# A search over pressure for a target lattice parameter a in ZrTiO4 (P-4m2)

This protocol describes a search for the pressure at which the lattice parameter a of ZrTiO4 (P-4m2) equals 3.4977 Å within 0.0010 Å. All runs use PBE in VASP. Each run must use one of the settings 0, 2, 4 and 6 GPa. Other settings are not available.

At 2 GPa, the first calculation gives 3.5066 Å. Known from physics: pressure usually shortens the lattice parameters. With the current value too high, the search moves to 4 GPa and obtains 3.4974 Å.

With this, the target of 3.4977 Å is met within the tolerance, and the search stops. An interpolation between the runs places the exact value of 3.4977 Å at about 3.93 GPa.